### Maximum zone-centre phonon frequency without LO shift among crystals of space group P6/mmm that contain boron

Among 10 crystals of space group P6/mmm that contain boron, one with a maximum zone-centre phonon frequency without LO shift of 701.85 cm⁻¹, within 10.00 cm⁻¹, was sought. Candidates were calculated one after another with PBEsol, using the unnamed code.

Earlier calculations had given the bulk modulus for each candidate, listed in the table below.

```
candidate  bulk modulus (GPa)
SrPt6B2                 179.8
TiB2                    266.2
LuB2                    187.5
LaAg3B2                 129.4
TaB2                    318.6
MoB2                    320.5
ZrB2                    250.7
YPt6B2                  201.3
HfB2                    261.8
YB2                     173.0
```

The choice of candidates followed earlier results for crystals of space group P6/mmm that contain boron, in which a higher bulk modulus mostly came with a higher maximum zone-centre phonon frequency without LO shift. For the first candidate, ZrB2, the result was 786.45 cm⁻¹. The result was too high, so a crystal with a lower bulk modulus was taken next: LuB2, whose bulk modulus is 187.5 GPa. It gave 699.29 cm⁻¹. This was the crystal sought, and the search ended after two runs.